## Selecting a crystal with a target band gap from crystals of space group P2/m that contain oxygen

From 14 crystals of space group P2/m that contain oxygen, a crystal with a band gap of 1.95 eV, within 0.10 eV, was sought. Each candidate was calculated individually with PBEsol in GPAW. Before the properties were calculated, each structure had been relaxed at the PBE level.

The table below lists the mean atomic mass, known in advance for each candidate.

```
candidate  mean atomic mass (u)
Mg7ZnO8                    22.7
Mg5HgO6                    34.8
ZrSi2GeO8                  29.0
Si2GeSnO8                  31.3
ReWMoO9                    50.8
Ba4SnPbO8                  71.7
IrRu2WO8                   58.8
Mg5ZnO6                    23.6
LiV2O4                     24.7
Ru3WO8                     51.3
ScGaSnO5                   39.2
Ta2NbWO8                   63.9
Ca4SnPbO8                  43.9
TiIrRu2O8                  47.5
```

For crystals of space group P2/m that contain oxygen, previous results indicated that a higher mean atomic mass was mostly accompanied by a smaller band gap. This trend was used to choose the next candidate.

The initial candidate, Ta2NbWO8, gave a band gap of 0.00 eV. Since the value fell short of the target, the next candidate had a lower mean atomic mass. This was ScGaSnO5 (39.2 u), which gave 2.03 eV. This matched the target of 1.95 eV within the tolerance, so this crystal was the one being looked for.